The pressure at which La2TiPbO6 (R-3) attains a chosen lattice parameter a

Using VASP with PBE, we looked for the pressure at which La2TiPbO6 (R-3) attains a lattice parameter a of 6.0648 Å, accepting results within 0.0030 Å. Runs are available at 0, 1.5, 3 and 4.5 GPa and at no other settings.

Beginning at 0 GPa, we find 6.1291 Å. The value so far is too high. Since pressure usually shortens the lattice parameters, the next run moved to 1.5 GPa, which gave 6.1055 Å. The linear estimate based on the last two runs is about 4.1 GPa. Running at 4.5 GPa, the nearest setting on offer, gives 6.0642 Å. This is close enough to 6.0648 Å to satisfy the tolerance, and the search stops at this point.